# Finding the pressure at which In3Te2S (I4/mmm) reaches a given mean nearest-neighbour distance

The mean nearest-neighbour distance of In3Te2S (I4/mmm) should reach 2.832 Å, within 0.004 Å. The pressure needed for this is found from PBEsol calculations in the unnamed plane-wave code. Calculations are available only at the following settings: 0, 1.5, 3 and 6 GPa.

The first run, at 3 GPa, gives 2.815 Å. The result is too low, and because pressure usually brings the atoms closer together, the next setting is 1.5 GPa. It yields 2.834 Å. The value falls inside the tolerance around the target, 2.832 Å, and the search ends. Interpolation between the runs places exactly 2.832 Å at about 1.66 GPa.